### Candidates among crystals that contain tantalum for a chosen Young's modulus

Which of 9 crystals that contain tantalum has a Young's modulus of 122.57 GPa, to within 10.00 GPa? Each candidate is calculated in turn with PBEsol in VASP. For reference, the table below lists the volume per atom of every candidate from previous calculations.

\begin{tabular}{lrr}
\hline
candidate & structure & volume per atom (Å³) \\
\hline
TaAlFe2 & Heusler & 12.484 \\
TaFe2 & cubic Laves & 12.542 \\
Li3TaS4 & P-43m & 27.280 \\
TaRuP & half-Heusler & 16.218 \\
KTaS3 & cubic perovskite & 22.261 \\
Ta2VCN2 & P3m1 & 10.166 \\
TaAs & WC type & 17.061 \\
TaIrGe & half-Heusler & 17.666 \\
TiTa2Al9 & Fmmm & 15.592 \\
\hline
\end{tabular}

For crystals that contain tantalum, previous results suggest that the Young's modulus is mostly lower when the volume per atom is larger, and the candidates are chosen with this in mind.

The first calculation, for TaRuP, gives a Young's modulus of 193.45 GPa.

Since this lies above the target, the next candidate is TaIrGe, with a larger volume per atom of 17.666 Å³. It gives 217.97 GPa.

Contrary to the rule of thumb, TaIrGe takes the value further from the target. Evidently the volume per atom is not the only factor. As the result is too high, the search moves to a larger volume per atom, choosing KTaS3 (22.261 Å³). This gives 117.14 GPa.

With this result the crystal sought has been found, and the search ends.